The aim is to find, among 10 films that contain carbon, one with a work function of 3.390 eV to within 0.050 eV. Candidates are calculated one after another using PBEsol in VASP 6.6.1.

The following table lists the mean nearest-neighbour distance of each candidate, known from earlier calculations.

\begin{tabular}{lrrr}
\hline
candidate & crystal structure & film & mean nearest-neighbour distance (Å) \\
\hline
Ta2CN(11-20) & P3m1 & 8.1 Å & 2.003 \\
ZrHf2CN2(010) & Imm2 & 9.1 Å & 2.178 \\
Ta4VC5(010) & Immm & 8.8 Å & 2.098 \\
ZrSiC2(11-20) & R3m & 4.9 Å & 1.929 \\
Nb2CN(110) & P4/mmm & 8.8 Å & 2.148 \\
Si4GeC3(010) & Cm & 4.8 Å & 1.906 \\
PaC2(001) & – & 9 Å, C at the surface & 1.676 \\
Zr2TaC3(001) & I4/mmm & 13.8 Å & 2.210 \\
Hf2SiC(100) & Imm2 & 6.2 Å & 2.166 \\
TiNbCN(11-20) & R3m & 4.6 Å & 2.079 \\
\hline
\end{tabular}

Among films that contain carbon, a larger mean nearest-neighbour distance has mostly gone with a smaller work function in earlier results. The choice of candidate follows this.

First in line is Nb2CN(110). Its calculated work function is 3.462 eV. Because the last result is too high, Hf2SiC(100) is chosen next for its larger mean nearest-neighbour distance, 2.166 Å. It yields 3.907 eV. The result for Hf2SiC(100) moved away from the target, against the rule of thumb, so the mean nearest-neighbour distance is not all that determines the outcome. The search continues. Because the last result is too high, Zr2TaC3(001) is chosen next for its larger mean nearest-neighbour distance, 2.210 Å. It yields 3.381 eV. Since its value falls within the tolerance, this crystal is the one sought.